Runs in the unnamed plane-wave code with PBEsol+U are used to find the pressure at which the electronic permittivity of LiCuS (half-Heusler) comes to 6.370, to within 0.005. The choice is restricted to 0, 4, 8 and 12 GPa.

First run at 8 GPa: the result is 6.423.

That is too high, and one run does not show which way to go. A second run at 0 GPa gives 6.361.

With the target between the results at 0 GPa and 8 GPa, the run at 4 GPa comes next and gives 6.387.

No available setting reaches 6.370 within the tolerance. The target sits between the neighbouring settings 0 GPa and 4 GPa, and a straight line between their results meets it at about 1.4 GPa. The nearer of the two is 0 GPa, which gives 6.361.